**Solution: a crystal among crystals of space group I-42m that contain nitrogen with a set band gap**

Which of 9 crystals of space group I-42m that contain nitrogen has a band gap of 3.0 eV, within 0.1 eV? The band gap is calculated with r2SCAN in the unnamed code, one candidate at a time. For each candidate the volume per atom is already known from earlier calculations:

```
candidate	volume per atom (Å³)
BeAl2SiN4	9.402
Al4CN2O	10.796
ZnGa2GeN4	11.344
ZnGa2SiN4	10.783
Ga4CN2O	11.749
In4CN2O	16.004
ZnGa2SnN4	12.373
MgGa2SiN4	10.947
HfZnGa2N4	12.365
```

Earlier results for crystals of space group I-42m that contain nitrogen show that those with a larger volume per atom mostly have a smaller band gap. This guides the choice.

First, HfZnGa2N4 is calculated. The result is 2.6 eV.

The result is below the target. We therefore turn to a crystal with a smaller volume per atom, namely Ga4CN2O (11.749 Å³), and obtain 2.0 eV.

The result for Ga4CN2O moved away from the target, against the rule of thumb, so the volume per atom is not all that counts. The search continues. Since the value is too low, we choose ZnGa2SiN4, whose volume per atom is smaller, at 10.783 Å³. Its result is 3.0 eV.

This is the crystal we were looking for, so the search ends here.